### Dependence of the volume per atom of ZrHfTi2S8 (P3m1) on the biaxial strain in the (0001) plane and choice of a working point

At which biaxial strain in the (0001) plane does the volume per atom of ZrHfTi2S8 (P3m1) reach 20.8 Å³, within 0.1 Å³? This is answered by calculations with PBE+D3(BJ) in GPAW. We can perform runs at 0, +1.5, +3 and +4.5 %, but at no other settings.

At 0 %, the starting point, the calculation gives 19.9 Å³.
The present result is too low, and stretching a crystal usually gives it more volume. This points to +1.5 % as the next setting. There the value comes out at 20.4 Å³.
Assuming a straight-line dependence through the last two runs, the target would be met at about +2.7 %. At +3 %, the nearest available setting, the result is 20.8 Å³.
That is within the tolerance, and no further run is needed.